**Strain along [110] under uniaxial stress required for a given density of ScZrNi3Ru3 (P-4m2)**

The task is to determine the strain along [110] under uniaxial stress at which the density of ScZrNi3Ru3 (P-4m2) reaches 9.38 g/cm³, within 0.01 g/cm³. This is addressed by calculations with PBEsol in VASP 6.6.1. Calculations are available only at the following settings: -0.8, 0, +0.8 and +1.6 %.

At 0 %, the initial run gives 9.35 g/cm³.

With the result too low, the next setting is chosen on the side indicated by physics: stretching a crystal usually lowers its density. The run at −0.8 % returns 9.38 g/cm³.

The result agrees with the target of 9.38 g/cm³ within the tolerance, so no further runs are needed.